**Matching a target mean nearest-neighbour distance in ZrIn2F6 (C2/m) by varying the strain along [100] under uniaxial stress**

For ZrIn2F6 (C2/m), the aim is a mean nearest-neighbour distance of 2.1274 Å within 0.0005 Å. The strain along [100] under uniaxial stress is varied, and each setting is calculated with PET-MAD-S 1.6 in UPET. We were able to run the calculations at -2, -1, 0, +1 and +2 %, and at no other settings.

We begin at 0 %, which yields 2.1309 Å. With the value too high, the choice of the next setting follows from the fact that stretching a crystal usually moves its atoms apart. Accordingly, -2 % is tried next, and it yields 2.1258 Å.

Based on a linear estimate through the last two runs, the target should lie at about -1.4 %. At -1 %, the nearest available setting, the result is 2.1283 Å. Between -2 % and -1 % the result passes the target of 2.1274 Å, but neither of these neighbouring settings lands within the tolerance. The best available result is 2.1283 Å, from -1 %. Linear interpolation places the target at roughly -1.4 %.